For HfSn3O8 (P-4m2), we search for the pressure that brings the volume per atom to 10.777 Å³ within 0.050 Å³. Each run is a PBE calculation in VASP 6.6.1. We can run the calculation at 0, 4, 8 and 16 GPa, and at no other setting.

At 0 GPa, the first calculation gives 11.766 Å³. The result so far is too high, and pressure lowers the volume per atom. On that basis the search continues with 4 GPa, which returns 11.458 Å³.

From the last two runs, a linear estimate gives about 12.8 GPa. At 16 GPa, the nearest available setting, the result is 10.774 Å³. With this result inside the tolerance, the search is complete. It took three runs in total.

The table below lists all of the runs described above, in the order in which they were made.

```
pressure (GPa)  volume per atom (Å³)
0                             11.766
4                             11.458
16                            10.774
```